Which of 14 crystals of space group Pa-3 has a volume per atom of 10.042 Å³, within 0.700 Å³? I calculated the volume per atom with PET-OMat-S in UPET, one candidate at a time. The known mean atomic mass of the candidates is as follows.

| candidate | mean atomic mass (u) |
|---|---|
| SnS2 | 60.9 |
| PtAs2 | 115.0 |
| CoSe2 | 72.3 |
| HfV2O7 | 39.2 |
| SiP2 | 30.0 |
| TiO2 | 26.6 |
| MoTe2 | 117.0 |
| PdS2 | 56.8 |
| InSb | 118.3 |
| ReTe2 | 147.1 |
| SnSe2 | 92.2 |
| GeN2 | 33.5 |
| MnS2 | 39.7 |
| GeP2 | 44.9 |

For crystals of space group Pa-3, earlier results indicate that a higher mean atomic mass mostly goes with a larger volume per atom, and I chose the candidates with this in mind.

The first candidate is SnS2, and its volume per atom comes out as 21.828 Å³.

Since the result is too high, the next candidate has a lower mean atomic mass. I chose TiO2 (26.6 u), which gives 9.800 Å³.

This crystal meets the target of 10.042 Å³, and I ended the search here.